The question addressed here is which of 11 films with (001) faces that contain zirconium has a density of states near the Fermi level of 1.79 states/eV per atom, within 0.05 states/eV per atom. The density of states near the Fermi level is calculated for one candidate at a time with PBEsol in VASP 6.6.1. Previous calculations have established the mean nearest-neighbour distance of each candidate, and these values are summarized in the table.

| candidate | crystal structure | film | mean nearest-neighbour distance (Å) |
|---|---|---|---|
| Zr2Ag(001) | I4/mmm | 11.9 Å | 2.96 |
| Zr3PbSb2(001) | – | 8 Å, Pb at the surface | 2.91 |
| ZrB12(001) | Fm-3m | 11.1 Å | 1.75 |
| ZrPt(001) | Cmcm | 6.4 Å | 2.68 |
| Zr2NiPt(001) | – | 8 Å, Ni at the surface | 2.59 |
| Zr2Ti3Si10(001) | – | 11 Å, Zr at the surface | 2.54 |
| Zr(001) | fcc | 8.9 Å | 3.06 |
| Zr3Sb2As(001) | – | 8 Å, As at the surface | 2.80 |
| ZrN(001) | rock salt | 20.4 Å | 2.24 |
| ZrC(001) | rock salt | 7.0 Å | 2.28 |
| ZrSi2(001) | Cmcm | 5.5 Å | 2.53 |

In films with (001) faces that contain zirconium, a larger mean nearest-neighbour distance has usually been associated with a higher density of states near the Fermi level. This observation, limited to films with (001) faces that contain zirconium, guides the order in which candidates are examined. The first calculation concerns Zr2Ag(001) and yields a density of states near the Fermi level of 1.36 states/eV per atom. Because this value is below the target, the next calculation concerns Zr(001), whose mean nearest-neighbour distance is larger, at 3.06 Å. It returns 1.80 states/eV per atom. The value lies within the tolerance of the target, and the crystal sought has been identified after two runs.